The goal is a longitudinal speed of sound of 7.14 km/s, with a tolerance of 0.30 km/s, among 14 crystals of space group I-4m2 that contain phosphorus. We work through them one by one with PBEsol calculations in Quantum ESPRESSO.

The mean atomic mass of every candidate is known in advance, so here it is.

| candidate | mean atomic mass (u) |
|---|---|
| B3PN2 | 15 |
| InB2P3 | 38 |
| Al2InAsP2 | 51 |
| AlIn2P3 | 58 |
| AlB2PN2 | 18 |
| Al5As3P2 | 42 |
| Al2GaAsP2 | 43 |
| Al2BAsP2 | 34 |
| Ga3SbP2 | 65 |
| GaB2P3 | 31 |
| In3SbP2 | 88 |
| Al3PN2 | 23 |
| AlB2P3 | 24 |
| Al2InAs2P | 58 |

So for crystals of space group I-4m2 that contain phosphorus, the earlier results suggest a rule: when the mean atomic mass is higher, the longitudinal speed of sound is mostly lower. We use that to pick candidates.

We start with Al2InAsP2, and its longitudinal speed of sound comes out at 5.85 km/s. We're under the target, so the next candidate should have a lower mean atomic mass. Al5As3P2 has 42 u, and it comes out at 6.46 km/s. Using a straight line through the two latest results, we'd want a mean atomic mass of about 32 u. Among those left, GaB2P3 is nearest at 31 u, and its result is 8.58 km/s. Fitting a straight line through the last two results gives a mean atomic mass near 38 u. We pick InB2P3, at 38 u, the nearest one left, and get 7.22 km/s. This result falls within the tolerance, which makes this crystal the one being looked for.